This search sought the biaxial strain in the (0001) plane giving GaAlP2 (R3m) a mean nearest-neighbour distance of 2.312 Å, within 0.002 Å. All runs used LDA with CP2K. Runs were possible only at -3.6, -2.4, -1.2 and 0 %.

The first run, at 0 %, gave 2.343 Å.

The last value came out too high. As stretching a crystal usually moves its atoms apart, the appropriate side was clear, and -2.4 % produced 2.311 Å.

This was within the tolerance, and the search for 2.312 Å ended after two runs.